The band gap of BeCl2 (Ibam) as a function of biaxial strain in the (100) plane

For BeCl2 (Ibam), which biaxial strain in the (100) plane brings the band gap to 6.31 eV, give or take 0.01 eV? We find out by running LDA in GPAW with local orbitals. For the structures, we relied on a prior relaxation with r2SCAN+D3(BJ). Keep in mind that the runs are limited to -2, -1, 0, +1 and +2 %.

At +2 %, the first result is 6.08 eV. We started at the edge of the range and landed too low. From here the search can only go one way, so we try +1 %. This gives 6.13 eV. Drawing a straight line through the last two results, we expect the target at about −2.6 %. At −2 %, the nearest setting we can use, the result is 6.31 eV. That meets the target, so we stop after three runs.